**Screening single layers for a crystal with a given in-plane Young's modulus**

Suppose we need a crystal with an in-plane Young's modulus of 113.2 N/m, within 2.0 N/m, from a set of 8 single layers. Calculations with MACE-MPA-0+D3(BJ) in MACE 0.3.16 are done for one candidate after another. The table below lists the mean nearest-neighbour distance of each candidate, taken from earlier calculations.

\begin{tabular}{lr}
\hline
candidate & mean nearest-neighbour distance (Å) \\
\hline
GaTe & 2.559 \\
Bi2Se3 & 2.905 \\
GaSe & 2.464 \\
InS & 2.537 \\
GaS & 2.350 \\
WMoS4 & 2.407 \\
ScSbTeSe2 & 2.809 \\
SnO2 & 2.121 \\
\hline
\end{tabular}

Since earlier results for single layers show that a larger mean nearest-neighbour distance mostly goes with a lower in-plane Young's modulus, this trend serves as a guide in the search. Starting with GaTe, we obtain 53.1 N/m. Being below the target, this points to a smaller mean nearest-neighbour distance, so we try GaS at 2.350 Å. It yields 85.3 N/m. A straight line through the last two results puts the target at a mean nearest-neighbour distance of about 2.169 Å. Of the remaining candidates, SnO2 comes nearest with 2.121 Å, and it gives 111.9 N/m. This is the crystal that was sought, so the search ends here.